The task: find the biaxial strain in its plane at which TiSnSeS3 (single layer) has a film height of 3.03 Å, give or take 0.01 Å. Each trial is a PET-OMat-S calculation run in UPET 0.3.1. Keep in mind that results can be obtained for 0, +1, +2 and +3 % only, so those are the settings we can check.

At 0 %, the first calculation gives 3.07 Å. We began at one end of the range and got a value above the target. The search can only continue in one direction now. Trying +2 % gives 2.99 Å. From the last two results, a straight line suggests about +1.0 %. So we try +1 %, the nearest available setting. The result is 3.03 Å. This is within the tolerance. The answer is +1 %, with 3.03 Å, found after three runs.